# Screening crystals of four elements by longitudinal speed of sound

The task: find, among 14 crystals of four elements, a crystal whose longitudinal speed of sound is 7.05 km/s, within 0.10 km/s. Each candidate gets its own PET-MAD-S 1.6 calculation in UPET.

From earlier calculations, each candidate has the following volume per atom:

```
candidate	volume per atom (Å³)
Si7Ge3Sn3C (Cm)	21.78
AlIn4As3N2 (C2)	20.99
Al2In2SeS5 (C2)	20.27
MgHfCu2Te4 (I-4)	29.78
AlCdAgTe3 (Cm)	32.18
Al2Ga2InSb5 (R3m)	30.35
ZnHgTeS (R3m)	27.19
Cs2AgAsCl6 (P4/mmm)	28.68
AlGaW2B2 (C2/m)	11.49
Zn2GaIn3Te8 (C2)	33.20
AlGaTeS2 (P4_3)	25.84
Mg4CdHg5Te10 (C2)	34.73
Zr2TaSi3C6 (P3m1)	12.95
Ga4Te2Se3S (Cm)	28.17
```

Earlier results on crystals of four elements point to a trend: where the volume per atom is larger, the longitudinal speed of sound is mostly lower. This trend guides the choice.

We start with Al2Ga2InSb5, whose longitudinal speed of sound comes out at 4.03 km/s.

The result falls short, so we pick Zr2TaSi3C6, whose volume per atom is smaller at 12.95 Å³. We obtain 7.08 km/s.

That value matches the target, 7.05 km/s, and the search ends after two runs.